The aim was to find the biaxial strain in the (001) plane for which Si11Sn (C222) has a density of 3.61 g/cm³, to a tolerance of 0.01 g/cm³. Calculations were carried out with PET-MAD-S 1.6 in UPET 0.3.1. Runs are available at -1.5, -0.75, 0, +0.75 and +1.5 % and at no other settings.

An initial calculation at -0.75 % returned 3.64 g/cm³. The current result was too high, and given that stretching a crystal usually lowers its density, the appropriate next setting was 0 %. This run returned 3.61 g/cm³. The result is within the tolerance, and no further runs were needed. In total the search took two runs.